Which strain along [1-100] under uniaxial stress brings the volume per atom of ScAl2BiO6 (R3) to 10.655 Å³, give or take 0.007 Å³? Runs with PBE in VASP 6.6.1 settle it. The available runs cover -1.6, -0.8, 0, +0.8 and +1.6 % and nothing in between.

At 0 %, the first calculation yields 10.729 Å³. It is known that stretching a crystal usually gives it more volume. With the current value too high, the search moves to -0.8 % and obtains 10.694 Å³. Drawing a straight line through the last two points puts the target near -1.69 %. The closest setting we can use is -1.6 %, and it yields 10.659 Å³. This lies close enough to the target to end the search.